Biaxial strain in the (0001) plane as a handle on the volume per atom of LuGaO3 (P3m1)

Here's a search for the biaxial strain in the (0001) plane at which LuGaO3 (P3m1) has a volume per atom of 11.99 Å³ (tolerance 0.01 Å³). All runs are MACE-MPA-0+D3(BJ), done in MACE. For reference, the setup only allows runs at -3.6, -2.4, -1.2 and 0 %.

I started at 0 % and got 12.16 Å³.

The value so far is too high. Since stretching a crystal usually gives it more volume, the next setting to try is -2.4 %, which gave 11.99 Å³.

This one is inside the tolerance, which ends the search.